The task is to find, among 13 cadmium-doped crystals, a crystal whose change in volume per atom is 2.200 % to within 0.100 %. The change in volume per atom is computed with PBEsol in VASP 6.6.1, one crystal after another. Before starting, it helps to collect what earlier calculations tell us about the distance to the site's neighbours of each candidate:

| candidate | crystal structure | defect | mean distance to neighbours (Å) |
|---|---|---|---|
| Al2InP3 | P3m1 | Cd-doped, cell of 24 atoms | 2.502 |
| AlGaIn2Sb3As | Amm2 | Cd-doped, cell of 32 atoms | 2.736 |
| SiC | P6_3mc | Cd-doped, cell of 32 atoms | 2.159 |
| GaBi | zinc blende | Cd-doped, cell of 32 atoms | 2.825 |
| Li | R-3m | Cd-doped, cell of 48 atoms | 2.965 |
| Ta6AgAu | Pm-3 | Cd-doped, cell of 32 atoms | 2.917 |
| Li5In4 | P-3m1 | Cd-doped, cell of 36 atoms | 3.075 |
| Al3Ga2InAs6 | Cm | Cd-doped, cell of 24 atoms | 2.597 |
| Na3Sb | P6_3/mmc | Cd-doped, cell of 24 atoms | 3.207 |
| AlIn3As4 | P-43m | Cd-doped, cell of 32 atoms | 2.610 |
| In3SbAs2 | Cm | Cd-doped, cell of 24 atoms | 2.658 |
| AlGaAg2S4 | I-4 | Cd-doped, cell of 40 atoms | 2.493 |
| Mg3TeSeS | P3m1 | Cd-doped, cell of 24 atoms | 2.617 |

What we know from cadmium-doped crystals is that a larger distance to the site's neighbours tends to come with a smaller change in volume per atom. The choice of candidates follows from this.

Our first candidate, Cd-doped Ta6AgAu, gives 0.409 %. The result is below target, so Cd-doped AlGaAg2S4, with a smaller distance to the site's neighbours of 2.493 Å, is next. It gives 1.101 %. With the value too low, the next choice is Cd-doped SiC, which has a smaller distance to the site's neighbours of 2.159 Å and gives 2.893 %. After three runs, we can close the search without a hit. The results and the guiding rule place the wanted distance to the site's neighbours between 2.159 Å and 2.493 Å, and no remaining candidate lies there. The nearest value we found belongs to Cd-doped SiC, with 2.893 %.